Find one of 13 crystals of three elements whose maximum zone-centre phonon frequency without LO shift is 542 cm⁻¹, within 20 cm⁻¹. You compute the candidates one after another using MACE-MPA-0+D3(BJ) in MACE. We start from known values. The next table gives the bulk modulus of each candidate from earlier work.

```
candidate  structure  bulk modulus (GPa)
TiPtS4          P3m1                  55
MgSn3O4         Pmm2                  47
ScBi3O6           R3                  97
Sb4Te3S3         R3m                  36
BiSbSe3          R3m                  36
YSc2N3          C2/m                 184
Al3PN2          Imm2                 154
Mg3Zn4O7        Imm2                 132
Mg4Zn3O7        Imm2                 170
Sb4Te3S3        C2/m                  28
ScInO3           R32                 166
Hg3SeS2           C2                  26
GeC2O6            C2                 117
```

For crystals of three elements, previous calculations show that bulk modulus and maximum zone-centre phonon frequency without LO shift mostly rise together. A higher bulk modulus thus points to a higher maximum zone-centre phonon frequency without LO shift, and we choose accordingly.

The search begins with Mg4Zn3O7. The calculation yields a maximum zone-centre phonon frequency without LO shift of 573 cm⁻¹. Too high, so you choose ScInO3, whose bulk modulus is lower at 166 GPa. The calculation gives 606 cm⁻¹. The rule of thumb fails for ScInO3, whose result lies further from the target. Other factors besides the bulk modulus matter, and the search continues. Since the value exceeds the target, Al3PN2 comes next, with a lower bulk modulus of 154 GPa. It gives 623 cm⁻¹. Al3PN2 goes against the rule of thumb and takes the value further from the target. Clearly the bulk modulus alone does not decide, and you carry on. To bring the value down, you take Mg3Zn4O7, with a lower bulk modulus (132 GPa), and obtain 589 cm⁻¹. A straight line through the two latest results reaches the target at a bulk modulus of about 102 GPa. The best match left is ScBi3O6 (97 GPa), and it yields 552 cm⁻¹. The value is close enough to 542 cm⁻¹, so this crystal is the answer.